### Finding the share of S replaced by Te that gives W2MoSe3S3 (single layer) the band gap I want

Which share of S replaced by Te brings the band gap of W2MoSe3S3 (single layer) to 1.623 eV, within 0.020 eV, can be answered with PBEsol calculations in GPAW, and that is what was done here. We can run the calculation at 0, 33.3, 66.7 and 100 % and at no other setting.

The first run, at 100 %, gives 1.342 eV. The first run used the setting at the very end of the range, and its result was too low, so the search continued with the settings on the only side left, beginning with 33.3 %. It gave 1.621 eV. The result is within the tolerance, which ends the search after two runs.